For GaN (wurtzite), we ask which share of Ga replaced by In gives a lattice parameter a of 3.23 Å, with a tolerance of 0.02 Å, and answer it with PET-OMat-S+D3(BJ) runs in UPET 0.3.1. Runs can be performed at 0, 12.5, 50, 75 and 100 %, but not at any intermediate setting.

We start at 100 %, which gives 3.56 Å. The first run used an end setting of the range and gave a value that is too high, so only settings on one side remain. We therefore continue with 75 %, which gives 3.46 Å. By a linear estimate the target lies near 18 %. The nearest setting we can use is 12.5 %, which gives 3.24 Å. This matches the target of 3.23 Å within the tolerance, so the search ends.